Among 13 crystals of space group P2, we look for a maximum zone-centre phonon frequency without LO shift of 187.3 cm⁻¹, within 20.0 cm⁻¹. One candidate at a time, PET-OMat-S calculations in UPET give the maximum zone-centre phonon frequency without LO shift. The table below lists the volume per atom of each candidate from earlier calculations.

```
candidate   volume per atom (Å³)
TiVO4                      20.02
HfTiTa2Si8                 14.94
TaNbWSi6                   14.35
MgCdW2O8                   12.38
Na6WPbO8                   13.19
Co2WMoO8                   11.30
TaNbMoSi6                  14.32
TaNbVSi6                   14.15
TiNbVSi6                   13.94
MgZnMo2O8                  11.29
MgZnW2O8                   11.51
Pb6TeSe3S2                 30.23
MgHgW2O8                   12.70
```

We choose candidates using a trend from earlier results for crystals of space group P2: where the volume per atom is larger, the maximum zone-centre phonon frequency without LO shift is mostly lower.

1. We start with Na6WPbO8, which gives 731.0 cm⁻¹.
2. Too high, so we pick Pb6TeSe3S2, with a larger volume per atom of 30.23 Å³, and get 192.1 cm⁻¹.

This crystal meets the target of 187.3 cm⁻¹, so the search ends after two runs.